# Screening crystals of space group R3m for a target Young's modulus

In this section, 10 crystals of space group R3m were searched for one with a Young's modulus of 181.4 GPa to within 7.0 GPa. The runs were made one after another with PET-OMat-S in UPET.

For each candidate, the volume per atom was available from previous calculations, as the table shows.

```
candidate       volume per atom (Å³)
Ga4In4BiSb3As4                 30.23
Fe2NiBi3S8                     22.41
GaIn4As3P2                     27.23
HgCdSe2                        30.36
CoNi2Pd2                       12.82
Hf3VWC5                        11.33
HfFe2MoSb2                     17.81
CoNi2Pd                        12.11
Al5Sb4As                       28.86
Hg5Te2S3                       30.87
```

In choosing among the candidates, use was made of earlier results for crystals of space group R3m: those with a larger volume per atom had mostly shown a lower Young's modulus.

For Hf3VWC5, the first candidate, the Young's modulus was 440.1 GPa. The result exceeded the target, and a candidate with a larger volume per atom was chosen, Al5Sb4As at 28.86 Å³. This gave 73.7 GPa. A straight line through the last two results put the target at a volume per atom of about 23.71 Å³. Of the candidates left, Fe2NiBi3S8 came nearest, at 22.41 Å³, and it gave 58.5 GPa. Contrary to the rule of thumb, Fe2NiBi3S8 gave a value further from the target. The volume per atom was thus not the only factor, and the search continued. As the value was below the target, CoNi2Pd2 was calculated next, having a smaller volume per atom, 12.82 Å³. It gave 200.5 GPa. The value lay above the target. The next candidate therefore had a larger volume per atom: HfFe2MoSb2, with 17.81 Å³, which gave 180.4 GPa. This crystal was therefore the one sought, and the search ended after five runs.